Among 15 crystals that contain tungsten, we looked for a density of states near the Fermi level of 0.58 states/eV per atom, within 0.05 states/eV per atom. The density of states near the Fermi level was computed with RPBE in Elk 10.4.9 for one candidate at a time. All structures were first relaxed with PBEsol.

The known mean atomic mass of every candidate is listed below.

| candidate | mean atomic mass (u) |
|---|---|
| NbNiWMo (F-43m) | 107.85 |
| WN (C2/m) | 98.92 |
| WN (P6_3/mmc) | 98.92 |
| NbWMo2 (Heusler) | 117.16 |
| WN (wurtzite) | 98.92 |
| WMoGe4 (P4/mmm) | 95.05 |
| Ta2W (I4/mmm) | 181.91 |
| WSi2 (I4/mmm) | 80.00 |
| NbW (CsCl type) | 138.37 |
| WN (zinc blende) | 98.92 |
| TiNiWMo (F-43m) | 96.59 |
| Ru2W (I4/mmm) | 128.66 |
| WMo2 (I4/mmm) | 125.25 |
| ZrW2N3 (P-3m1) | 83.49 |
| Ta2WCN2 (Amm2) | 97.63 |

For crystals that contain tungsten, earlier results show that the density of states near the Fermi level is mostly higher where the mean atomic mass is higher. The search made use of this. WSi2 was calculated first. It gives 0.08 states/eV per atom. To raise the result, we chose NbWMo2, whose mean atomic mass is higher (117.16 u). This gives 0.49 states/eV per atom. The linear estimate for the mean atomic mass is 125.32 u. Among those left, WMo2 is closest, at 125.25 u. Its value is 0.57 states/eV per atom. The result lies within the tolerance. This crystal is the one sought for a target of 0.58 states/eV per atom, found after three runs.